### Finding the biaxial strain in the (0001) plane that gives TiSiC2 (P3m1) a chosen density

This section searches for the biaxial strain in the (0001) plane that gives TiSiC2 (P3m1) a density of 3.56 g/cm³, within 0.01 g/cm³, using PBE in SIESTA. Only the settings -2, -1, 0, +1 and +2 % can be used for runs.

At 0 %, the first calculation gives 3.48 g/cm³. The current value is too low. Since stretching a crystal usually lowers its density, the next setting has to lie on the side that corrects this, which is -1 %. It gives 3.52 g/cm³. Fitting a straight line to the last two runs places the target at about -2.0 %. We take -2 %, the nearest available setting, which yields 3.56 g/cm³. That is close enough to 3.56 g/cm³ to fall within the tolerance, and the search stops after three runs.